Which of 11 crystals that contain barium has a band gap of 1.338 eV, within 0.060 eV? The band gap is calculated for one candidate at a time, with PBEsol in GPAW. Table of volumes per atom, one per candidate, from earlier calculations:

| candidate | volume per atom (Å³) |
|---|---|
| BaPbBi2 (P4/mmm) | 32.5 |
| Ba3Hf2TiO9 (P-3m1) | 13.8 |
| BaSnS3 (P6_3/mmc) | 25.1 |
| Ba2NbSbO6 (P4/mmm) | 14.8 |
| BaAsBr (Cc) | 33.2 |
| BaSi2 (P-3m1) | 24.6 |
| BaZnPF (P4/nmm) | 19.8 |
| BaGa2CdPd (P4/nmm) | 22.4 |
| Ba3Sn4PbO12 (Pmm2) | 13.9 |
| Ba2LaAg5S6 (C2/m) | 22.9 |
| BaLi2Se2 (I4/mmm) | 22.6 |

Known trend for crystals that contain barium: as volume per atom rises, band gap mostly falls. The choice of candidates follows this. Starting candidate: Ba3Hf2TiO9, with 2.623 eV. That is too high. Next comes a crystal with a larger volume per atom: Ba2LaAg5S6, at 22.9 Å³. It gives 1.191 eV. A straight line through the last two results puts the target at a volume per atom of about 22.0 Å³. BaGa2CdPd comes nearest among those left, at 22.4 Å³. It gives 0.000 eV. The result for BaGa2CdPd moved away from the target, against the rule of thumb. The volume per atom is not all that counts. The search goes on. Since the result is too low, the next candidate should have a smaller volume per atom. We take Ba3Sn4PbO12 (13.9 Å³) and get 1.343 eV. This is the crystal that was looked for. The search ends here.